Locating a given ionisation energy among films with (100) faces

The question addressed was which of 14 films with (100) faces would have an ionisation energy of 4.5 eV with a tolerance of 0.2 eV. Calculations with LDA in CP2K were performed on one candidate at a time. Before these calculations, the structures were relaxed with PBE.

Values of the band gap for each candidate were available from earlier calculations and are listed in the following table.

| candidate | crystal structure | film | band gap (eV) |
|---|---|---|---|
| Si2Ge3Sn(100) | I-4m2 | 6.1 Å, H-capped | 1.1 |
| Sn4PbSe5(100) | I4/mmm | 4.3 Å | 1.1 |
| Mg5ZnO6(100) | C2/m | 12.8 Å | 3.0 |
| Al2Ga3As5(100) | Imm2 | 4.1 Å | 1.7 |
| Ga5AsP4(100) | Imm2 | 7.9 Å | 1.2 |
| ScInO3(100) | C2/m | 5.8 Å | 2.5 |
| Zn3Cd2TeSe4(100) | Imm2 | 6.3 Å | 1.4 |
| GeSnO4(100) | P-42_1m | 9.3 Å | 1.2 |
| K2CdSiSe4(100) | I-4 | 11.3 Å | 1.5 |
| MgZnF4(100) | P-42_1m | 7.1 Å | 4.3 |
| LaAlO3(100) | I4/mcm | 10.8 Å | 3.5 |
| Na3AsSe4(100) | P-42_1c | 18.6 Å | 0.5 |
| TiO2(100) | P4_2/mnm | 9.3 Å | 2.3 |
| YCrO3(100) | Pnma | 11.2 Å | 0.4 |

The choice of candidates was guided by earlier results for films with (100) faces, in which the ionisation energy was mostly higher where the band gap was larger.

Starting with K2CdSiSe4(100), the calculation gave 5.3 eV.

As the value exceeded the target, the next candidate was Si2Ge3Sn(100), whose band gap was smaller at 1.1 eV. The result was 4.4 eV.

The value agreed with the target of 4.5 eV, so this crystal was taken as the one sought.